Target: a mean nearest-neighbour distance of 2.436 Å, within 0.030 Å, among 11 crystals of three elements. Each candidate is calculated separately with LDA in SIESTA.

The candidates, with their mean atomic mass, which is known already:

```
candidate  structure  mean atomic mass (u)
CaZrO3        I4/mcm                  35.9
Al3InAs4       P-43m                  61.9
ScTaO4          P2_1                  48.3
NbCrSe4         Cmmm                  76.8
HfVW            Imma                 137.8
CdSiO3           R-3                  37.7
InBAs2            R3                  68.9
TiMo3N2         Imm2                  60.6
LiWO3           R-3c                  47.8
NaTi3Se6       P-3m1                  64.0
PbClF         P4/nmm                  87.2
```

The choice leans on earlier results for crystals of three elements, where a higher mean atomic mass has mostly meant a larger mean nearest-neighbour distance.

Candidate 1 is CdSiO3, with a mean nearest-neighbour distance of 1.860 Å.

That's too low, so next is a crystal with a higher mean atomic mass: PbClF, at 87.2 u. It gives 2.683 Å.

The last two results, joined by a straight line, point to a mean atomic mass of about 72.3 u. Among the candidates left, InBAs2 is nearest, with 68.9 u, and gives 2.161 Å.

A straight line through the last two results puts the target at a mean atomic mass of about 78.5 u. Among the remaining candidates, NbCrSe4 comes nearest, at 76.8 u. It gives 2.456 Å.

So this crystal is the one, and no further candidates need checking.